### Finding the share of Se replaced by S that gives HfSe2 (CdI2 type) a target lattice parameter c

The aim is to find the share of Se replaced by S that brings the lattice parameter c of HfSe2 (CdI2 type) to 6.0345 Å, within 0.0100 Å. Each run is a PET-OMat-S+D3(BJ) calculation in UPET 0.3.1. For reference, the available settings are 0, 16.7, 50, 83.3 and 100 %, and no others.

A first run is made at 0 %. The result is 6.0579 Å. A value above the target at the outermost setting leaves settings on one side only. The next, 16.7 %, yields 6.0299 Å. With 6.0299 Å at 16.7 %, the target is met.